**YAs (rock salt): finding the share of As replaced by P that gives the wanted maximum zone-centre vibration frequency**

We want the maximum zone-centre vibration frequency of YAs (rock salt) to be 290 cm⁻¹, give or take 4 cm⁻¹. The setting we change is the share of As replaced by P. Each run is a PBEsol calculation in VASP. Keep the available settings in mind. They are 0, 25, 50, 75 and 100 %, and nothing in between.

Our first setting is 0 %. It gives 202 cm⁻¹. Since the first setting was at the end of the list and gave a value that is too low, the remaining settings all lie on one side. We take 25 %. The result is 238 cm⁻¹. A straight line through the last two runs reaches the target at about 61 %. The nearest available setting is 50 %. It gives 255 cm⁻¹. The last step helped but did not reach the target. We go further, to 75 %. It gives 271 cm⁻¹. Right direction, not far enough. We continue to 100 % and get 288 cm⁻¹. That is within the tolerance, so the search stops here.